## Selection of crystals with the rutile structure by electronic permittivity

Which of 9 crystals with the rutile structure has an electronic permittivity of 5.16, within 0.10? The electronic permittivity is calculated for one candidate at a time with PBEsol in Quantum ESPRESSO. The minimum direct gap of each candidate, known from earlier calculations, is listed below.

```
candidate  minimum direct gap (eV)
CaBr2                         4.35
MgF2                          6.88
ZrO2                          3.61
BeF2                          9.03
SnF2                          2.62
CaCl2                         5.25
PbBr2                         2.58
ZnF2                          3.44
MgC2                          2.73
```

The choice is guided by earlier results for crystals with the rutile structure, in which the electronic permittivity is mostly lower where the minimum direct gap is larger. The first calculation, of ZnF2, yields 2.58. Since the value is too low, PbBr2 follows, with its smaller minimum direct gap of 2.58 eV. The result is 5.20. It is thus the crystal sought, found after two runs.